**A search among crystals that contain indium for a chosen formation energy**

I sought, among 11 crystals that contain indium, a crystal with a formation energy of -0.6606 eV/atom within 0.0400 eV/atom. The formation energy was computed with PBE in the unnamed code, one candidate at a time. Earlier calculations provide the mean nearest-neighbour distance of every candidate, and I collect them here.

| candidate | structure | mean nearest-neighbour distance (Å) |
|---|---|---|
| Y2Al5In | I4/mmm | 3.0552 |
| In3Au2Pd2Sn | Pmm2 | 2.8131 |
| Al3GaIn2As6 | P3m1 | 2.5133 |
| ZnInCuSb2 | Pmmm | 2.7653 |
| In4AsP3 | P-43m | 2.5972 |
| Ga3InP4 | P-43m | 2.4190 |
| ScAlIn2O6 | P-6m2 | 2.0214 |
| YAlInN3 | P3m1 | 2.2559 |
| In4AsP3 | Amm2 | 2.5919 |
| LiIn2CuSe4 | I-4 | 2.5108 |
| Y2ScInN4 | I-4m2 | 2.3307 |

Earlier results for crystals that contain indium show that those with a larger mean nearest-neighbour distance mostly have a higher formation energy. I use this to guide the choice of the next candidate.

A first calculation, for In4AsP3 (P-43m), gives -0.2366 eV/atom. Since the value exceeds the target, the next candidate should have a smaller mean nearest-neighbour distance. I chose Y2ScInN4 (2.3307 Å) and obtained -1.1837 eV/atom. On a linear estimate, the target corresponds to a mean nearest-neighbour distance of about 2.4779 Å. Among the candidates not yet tried, LiIn2CuSe4 is closest with 2.5108 Å. Its result is -0.6554 eV/atom. With this, I have found the crystal sought. The search took three runs.